Choice of biaxial strain in its plane for a target mean nearest-neighbour distance in WMoTe4 (single layer)

Task: find the biaxial strain in its plane that brings the mean nearest-neighbour distance of WMoTe4 (single layer) to 2.7416 Å (tolerance 0.0010 Å). Method: PBE, program: the unnamed code. The set of settings for which results can be obtained is limited to -1.6, -0.8, 0, +0.8 and +1.6 %.

The search begins at 0 %, where the value is 2.7367 Å. The value so far is too low. Since stretching a crystal usually moves its atoms apart, the next run uses +1.6 %. It gives 2.7479 Å. From the last two runs, a straight line puts the target near +0.70 %. Taking the closest setting, +0.8 %, gives 2.7422 Å. This meets the target 2.7416 Å within the tolerance. The search ends, having taken three runs.